## ZnCdSe2 (P3m1): pressure required for a given minimum optical phonon frequency

At which pressure does the minimum optical phonon frequency of ZnCdSe2 (P3m1) come to 39 cm⁻¹, within 1 cm⁻¹? This is determined by calculations with r2SCAN in the unnamed code. Runs can only be made at the following settings: 0, 2, 4 and 6 GPa.

Starting at 0 GPa, the result is 42 cm⁻¹.

Setting 2 GPa was chosen next. The first run, at the end of the available range, had given a value above the target, which leaves only settings on one side. The run with 2 GPa gives 39 cm⁻¹. That meets the target of 39 cm⁻¹ within the set tolerance, so no further runs are needed.